Among 8 crystals with the rock-salt structure, we look for one with a maximum zone-centre phonon frequency without LO shift of 94.4 cm⁻¹ within 4.0 cm⁻¹, calculating the maximum zone-centre phonon frequency without LO shift with PET-OMAD-S in UPET for one candidate at a time. The table below collects the bulk modulus of every candidate from earlier calculations.

| candidate | bulk modulus (GPa) |
|---|---|
| SnAs | 69 |
| CsCl | 15 |
| CsBr | 12 |
| CsI | 9 |
| NaCl | 25 |
| TlCl | 23 |
| CsF | 26 |
| VN | 321 |

For crystals with the rock-salt structure, earlier results link a higher bulk modulus to a mostly higher maximum zone-centre phonon frequency without LO shift, and the search relies on this link.

The first candidate is CsF, and its maximum zone-centre phonon frequency without LO shift comes out as 111.8 cm⁻¹.

To bring the result down, we take a crystal with a lower bulk modulus, namely CsBr at 12 GPa. Its result is 70.9 cm⁻¹.

The value falls short of the target, so we move to NaCl, whose bulk modulus of 25 GPa is higher. It gives 165.8 cm⁻¹.

Since the result is too high, the next candidate has a lower bulk modulus. We choose CsCl (15 GPa) and obtain 96.1 cm⁻¹.

This crystal meets the target of 94.4 cm⁻¹, and the search stops.